The question addressed here is at which biaxial strain in its plane the film height of In6Se5S (single layer) comes to 5.347 Å, allowing a deviation of 0.006 Å. Calculations with PBE, run in VASP, are used to answer it. Calculations in this data set can be run only at -1, 0, +1 and +2 %, and no intermediate settings are available.

At 0 %, the starting point, the calculation yields 5.432 Å. This is too high, and a single run does not show which way to move, so a second run is made at -1 %, which gives 5.473 Å. From a straight line through the previous two points, the target should lie at about +2.1 %. The run at +2 %, the closest setting available, returns 5.347 Å. This is within the tolerance of the target, so the search ended here after three runs.